Finding a crystal with a given mean nearest-neighbour distance among crystals of four elements

We are looking for a crystal among 11 crystals of four elements whose mean nearest-neighbour distance is 3.0250 Å to within 0.0200 Å. The mean nearest-neighbour distance is calculated for one candidate after another, using PET-MAD-S 1.6+D3(BJ) in UPET.

The table below gives the known mean atomic mass of each candidate.

```
candidate    structure  mean atomic mass (u)
InSbTe2S           R3m                104.77
Bi4Te4SeS         C2/m                145.74
Ga6TeSe3S2          Cm                 70.58
In6SbAsP4           Cm                 84.12
W2TeSe2S          P3m1                114.21
Al2BAsN4            Cm                 24.47
Mg3ZnSeS3           Pm                 39.18
BiSb3Te3Se3         Cm                119.40
Ga2In2TeSe3       P3m1                 91.70
MgHgTeSe           R3m                107.87
Cs2TaNbS6        Fm-3m                 73.20
```

Our choice was guided by earlier results for crystals of four elements, which show that those with a higher mean atomic mass mostly also have a larger mean nearest-neighbour distance.

We start with Ga6TeSe3S2. Its mean nearest-neighbour distance is 2.4268 Å. This is too low, so we next take a crystal with a higher mean atomic mass: Bi4Te4SeS, whose mean atomic mass is 145.74 u. It gives 3.0314 Å. This is the crystal we were looking for, so the search ends here after two runs.